Finding the biaxial strain in the (110) plane that gives YGaN2 (P-4m2) a chosen minimum direct gap

This search uses HSE06@PBE in GPAW to find the biaxial strain in the (110) plane at which YGaN2 (P-4m2) reaches a minimum direct gap of 2.88 eV within 0.01 eV. Before these calculations, the structures had been relaxed with another method, PBEsol. The calculations can only be run at the following settings: -0.75, 0, +0.75 and +1.5 %.

A first run at 0 % returns 2.96 eV.

The result lies above the target, but from a single run the right direction is unknown. A run at −0.75 % gives 2.97 eV.

The last step went the wrong way, so we try +0.75 %, on the other side. It gives 2.93 eV.

That was a step the right way, yet too small. The next run is further on, at +1.5 %, and it yields 2.89 eV.

This result meets the target within the tolerance, so we stopped the search at this point.

The next table gathers the runs from this section in the sequence in which they were done.

<table>
<tr><th>strain (%)</th><th>minimum direct gap (eV)</th></tr>
<tr><td>0</td><td>2.96</td></tr>
<tr><td>−0.75</td><td>2.97</td></tr>
<tr><td>0.75</td><td>2.93</td></tr>
<tr><td>1.5</td><td>2.89</td></tr>
</table>